Which of 14 crystals that contain oxygen has a density of 10.225 g/cm³, within 0.200 g/cm³? Candidates were calculated one at a time using PBEsol in the unnamed plane-wave code.

The mean atomic mass was known for each candidate in advance:

```
candidate	mean atomic mass (u)
LiGaO2 (Pna2_1)	27.2
LaTa2AgO7 (I-4m2)	65.5
Bi2O3 (P-3m1)	93.2
MgZnBi4O12 (Pm)	62.1
Hf2NbAlO8 (I-4)	50.4
Mg4AlIn3P4O20 (P1)	28.5
BaZr2PbO6 (P4/mmm)	62.3
GeSnO4 (Pmmm)	42.6
In4SiSnO10 (Amm2)	47.9
Zn3SnO4 (P4/mmm)	47.4
GaPO4 (C222_1)	27.4
WPbO4 (I4_1/a)	75.8
ScGa4In3O12 (C2/m)	43.0
MnWO4 (P2/c)	50.5
```

The candidates were ordered using a trend found in earlier results for crystals that contain oxygen: those with a higher mean atomic mass mostly had a higher density.

The first candidate was ScGa4In3O12, with a density of 6.258 g/cm³. To bring the value up, a higher mean atomic mass was needed. WPbO4, at 75.8 u, was calculated and returned 8.502 g/cm³. Since the value fell short of the target, Bi2O3 was chosen for its higher mean atomic mass of 93.2 u. The result was 10.210 g/cm³. The result met the target of 10.225 g/cm³ within the tolerance, so this was the crystal being sought.